### Which of the crystals that contain gallium has the wanted Young's modulus

Goal: which of 12 crystals that contain gallium has a Young's modulus of 52.15 GPa, within 6.00 GPa? Young's modulus calculated one candidate at a time, with SevenNet-0+D3(BJ) in SevenNet 0.13.0. Below is the volume per atom for every candidate, taken from earlier calculations.

<table>
<tr><th>candidate</th><th>structure</th><th>volume per atom (Å³)</th></tr>
<tr><td>Al2Ga3InN6</td><td>P31m</td><td>11.690</td></tr>
<tr><td>GaIn4Sb3As2</td><td>Cm</td><td>30.920</td></tr>
<tr><td>AlGaSe3</td><td>Cm</td><td>22.155</td></tr>
<tr><td>Ga8Se7S</td><td>P3m1</td><td>24.377</td></tr>
<tr><td>GaBP2O8</td><td>P-4</td><td>12.311</td></tr>
<tr><td>GaInO3</td><td>R-3</td><td>11.393</td></tr>
<tr><td>Ga5In2N7</td><td>I-4m2</td><td>12.616</td></tr>
<tr><td>AlGaSbAs</td><td>P3m1</td><td>25.662</td></tr>
<tr><td>GaInTe2</td><td>P-6m2</td><td>32.439</td></tr>
<tr><td>GaSBr</td><td>Pmmn</td><td>23.468</td></tr>
<tr><td>AlGa3In2Sb6</td><td>P3m1</td><td>30.845</td></tr>
<tr><td>Ga6In2Se5S3</td><td>P3m1</td><td>24.839</td></tr>
</table>

Among crystals that contain gallium, earlier results link a larger volume per atom to a lower Young's modulus in most cases. The choice follows this.

1. Began with GaBP2O8, which gives 78.71 GPa.
2. The value is too high. With a larger volume per atom of 12.616 Å³, Ga5In2N7 is next and gives 187.71 GPa.
3. Ga5In2N7 moved away from the target, against the rule of thumb. So volume per atom is not all that counts. Search continues. Over target, so larger volume per atom next. Candidate AlGaSbAs, volume per atom 25.662 Å³. Result: 52.54 GPa.

The crystal we looked for is found. The search ends.